Finding the biaxial strain in the (001) plane at which Sr2RuO4 (I4/mmm) reaches the wanted in-plane stress

Using PBE in Quantum ESPRESSO, I looked for the biaxial strain in the (001) plane that brings the in-plane stress of Sr2RuO4 (I4/mmm) to -2.60 GPa, to within 0.40 GPa. Keep in mind that we can run it at -1.6, -0.8, +0.8 and +1.6 %, and at no other setting.

The first setting tried was +0.8 %, and it gave 2.06 GPa. Up to now the value is too high. It is known that more stretching needs more tensile stress. Following that, the search moves on to -1.6 %, where the result is -5.57 GPa. A linear estimate from the last two runs gives about -0.67 %. The next run was therefore at -0.8 %, the nearest available setting, with a result of -2.58 GPa. This result is close enough to -2.60 GPa, so no further runs are needed. The search took three runs in total.